Which of 15 crystals that contain oxygen has a mean nearest-neighbour distance of 2.1064 Å, within 0.0200 Å? We calculated the mean nearest-neighbour distance with LDA in VASP, one candidate at a time. Below, the candidates are listed with their known mean atomic mass.

| candidate | structure | mean atomic mass (u) |
|---|---|---|
| MgWO4 | P2/c | 45.36 |
| YNbO4 | P-4m2 | 40.97 |
| Fe2SiO4 | Fmm2 | 29.11 |
| SrZrAl2O6 | R32 | 32.88 |
| LaYO3 | Cm | 55.16 |
| TaNb2WO8 | Cmm2 | 56.55 |
| NaNO3 | R-3c | 17.00 |
| CaMnO3 | Pnma | 28.60 |
| BaSr2O3 | Cmcm | 60.09 |
| NaInW2O8 | P2/c | 52.79 |
| TiMnO4 | Cmmm | 27.80 |
| Li2CuO2 | Imm2 | 21.88 |
| SrTi2SnO6 | Fm-3m | 39.81 |
| ZrTiPb2O6 | I4mm | 64.95 |
| SrZrO3 | R-3c | 45.37 |

We guided the choice by a trend seen in earlier results for crystals that contain oxygen. Those with a higher mean atomic mass mostly show a larger mean nearest-neighbour distance.

CaMnO3 was calculated first. It gives 1.9546 Å. The result falls short of the target. SrTi2SnO6, with its higher mean atomic mass of 39.81 u, gives 2.0933 Å. Its value matches 2.1064 Å within the tolerance, so this crystal is the one we looked for.